The goal was to identify which of 16 crystals that contain germanium has an elastic constant C13 of 48.7 GPa to within 3.0 GPa. For this purpose, the elastic constant C13 was calculated with PBE in the unnamed plane-wave code, one candidate after another. The following table gives, for each candidate, the formation energy known from earlier calculations.

```
candidate      structure  formation energy (eV/atom)
Ge2B13              R-3m                      0.3350
La4InGe4Sn          P4/m                     −0.7874
Si14GeSn           P-42m                      0.0433
Si5GeC4              I-4                      0.0295
ZnIn2GeO6          P-6m2                     −1.3973
Mg4Ti2SiGeO12         R3                     −2.6418
Ge2Pb3C             P3m1                      0.7718
Si4GeSn             P3m1                      0.1097
ZrHfTiGeO8           I-4                     −2.8797
Ge3TeS2            P-3m1                     −0.1387
La2Ge           P6_3/mmc                     −0.5483
CdAg2GeSe4         I-42m                     −0.3059
MgGeSn2O6             R3                     −1.6289
Ti2CdGeO6             R3                     −2.2237
Si4Ge5Pb           I-4m2                      0.1223
Ge2SeS              R-3m                     −0.2094
```

Earlier results for crystals that contain germanium link a higher formation energy to a lower elastic constant C13 in most cases, and this tendency served as a guide in choosing among them. The first candidate, ZnIn2GeO6, gives an elastic constant C13 of 95.3 GPa. This is above the target, so we turned to a crystal with a higher formation energy, namely Ge2B13 (0.3350 eV/atom), which gives 29.2 GPa. A straight line through the last two results puts the target at a formation energy of about −0.1760 eV/atom. Of those left, Ge2SeS comes nearest (−0.2094 eV/atom), and it gives 38.6 GPa. Going by a linear estimate through the last two results, the target lies at a formation energy near −0.7943 eV/atom. Among the remaining crystals, La4InGe4Sn is closest with −0.7874 eV/atom, and it gives 47.4 GPa. Its value matches the target of 48.7 GPa within the tolerance, so this is the crystal that was sought.